# Screening of sheets that contain tungsten for a chosen value of the minimum direct gap

The aim is to find, among 8 sheets that contain tungsten, one with a minimum direct gap of 1.954 eV to within 0.030 eV. I compute the minimum direct gap for one candidate at a time using r2SCAN in the unnamed plane-wave code. The table gives the mean nearest-neighbour distance of every candidate, as obtained in earlier calculations.

```
candidate,mean nearest-neighbour distance (Å)
WTe2,2.7276
WS2,2.4096
WSeS,2.4535
W4S3O5,2.1148
WSe2,2.5339
WMoTe3S,2.5638
WMoSe4,2.5412
WO2,2.0353
```

Earlier results for sheets that contain tungsten show that those with a larger mean nearest-neighbour distance mostly have a smaller minimum direct gap. I use this trend to guide the choice of the next candidate.

The first candidate is WSeS, for which I obtain 1.798 eV. The value lies below the target, so I select WS2, with a smaller mean nearest-neighbour distance of 2.4096 Å. I find 1.921 eV. With the result below the target, I move to W4S3O5, whose mean nearest-neighbour distance of 2.1148 Å is smaller. The calculation gives 1.962 eV. I therefore take this crystal as the one I was looking for, since its result meets the target within the tolerance. In total I made three runs.